**Films that contain tellurium with a chosen ionisation energy**

Target: an ionisation energy of 4.19 eV, within 0.07 eV. Candidates: 15 films that contain tellurium. Method: SCAN in VASP 6.6.1, one calculation at a time. Before these calculations, the structures were relaxed with PBE. Each candidate has a known band gap from earlier work. The values are these:

| candidate | crystal structure | film | band gap (eV) |
|---|---|---|---|
| Cd6Te5Se(10-10) | P31m | 13.9 Å | 1.485 |
| Sn4PbTe5(110) | I4/mmm | 12.9 Å | 0.580 |
| Cd2TeSe(10-10) | – | 8 Å, Te at the surface | 1.236 |
| Li4Cu2Te3(111) | – | 11 Å, Cu at the surface | 1.115 |
| Cs2TeC2SN2(100) | – | 8 Å, Te at the surface | 4.093 |
| Ge4SnTe4S(11-20) | R3m | 8.4 Å | 0.813 |
| Cd5Te4S(11-20) | R3m | 4.6 Å | 2.211 |
| SnTe(001) | rock salt | 16.0 Å | 0.327 |
| Li4In2Te3(111) | – | 11 Å, In at the surface | 1.951 |
| KInTe2(101) | I4/mcm | 11.3 Å | 1.516 |
| Mg4TeSe3(11-20) | R3m | 8.7 Å | 2.842 |
| Zn2Cd3TeSe4(010) | Cm | 8.6 Å | 1.790 |
| Na2Li4Te3(111) | – | 11 Å, Na at the surface | 2.052 |
| GeTe(11-20) | R3m | 16.9 Å | 0.686 |
| CdTe(10-10) | – | 12 Å, Te at the surface | 1.425 |

Earlier results for films that contain tellurium show a trend. Those with a larger band gap mostly have a higher ionisation energy. This guides the choice.

Cd6Te5Se(10-10) is calculated first. It gives 5.64 eV. Since the result is too high, the next candidate has a smaller band gap. This is SnTe(001), with 0.327 eV. Its result: 4.21 eV. That is close enough to 4.19 eV. This crystal is the answer.